The biaxial strain in the (110) plane is varied for Ni (fcc). The aim is a volume per atom of 10.57 Å³, with a tolerance of 0.01 Å³. VASP computes each run with PBEsol. The available settings are 0, +0.5, +1 and +1.5 %. No others can be used.

First run: at 0 %, the value is 10.37 Å³. The value so far is too low. We know that stretching a crystal usually gives it more volume. The next setting is therefore +0.5 %. It gives 10.43 Å³. From the last two runs, a straight line gives about +1.67 %. We take +1.5 %, the nearest setting. It returns 10.58 Å³. This matches the target of 10.57 Å³ within the tolerance. The search ends after three runs.